The task was to find which of 14 crystals that contain scandium had a formation energy of −2.6658 eV/atom, within 0.1000 eV/atom. The formation energy was calculated with PBEsol in VASP 6.6.1 for one candidate at a time. We started from the mean nearest-neighbour distance of the candidates, which earlier calculations had already provided, as given below.

| candidate | structure | mean nearest-neighbour distance (Å) |
|---|---|---|
| MgSc2ZrO6 | P2_1/c | 2.0373 |
| YScSi2O7 | C2/c | 1.7288 |
| Sc5AlN6 | P2/m | 2.1858 |
| ScVMo2 | P2/m | 2.6489 |
| ScCdSn | P-62m | 2.8655 |
| ScP | rock salt | 2.6269 |
| ScCuTeS | Pmm2 | 2.4378 |
| ScIrSb | P-62m | 2.7222 |
| ScAlGaInN4 | Imma | 2.1256 |
| Sc2Ga3InN6 | P-3m1 | 2.1715 |
| RbScNb2O6 | I-42m | 2.1132 |
| Y2ScAl2In3N8 | Pm | 2.2379 |
| ScTaO4 | C2/m | 1.9374 |
| ScTiO3 | R3m | 1.9513 |

Previous results for crystals that contain scandium pointed to a higher formation energy in those with a larger mean nearest-neighbour distance, and this served as the guide for the search.

First, YScSi2O7 was calculated, giving a formation energy of −3.2903 eV/atom. The result was below the target, and we moved to a larger mean nearest-neighbour distance with ScTaO4 (1.9374 Å), which gave −3.2657 eV/atom. Since the value was too low, the next candidate had a larger mean nearest-neighbour distance. This was RbScNb2O6, with a mean nearest-neighbour distance of 2.1132 Å, and it gave −2.6057 eV/atom. With this result close enough to −2.6658 eV/atom, the search among the crystals was complete.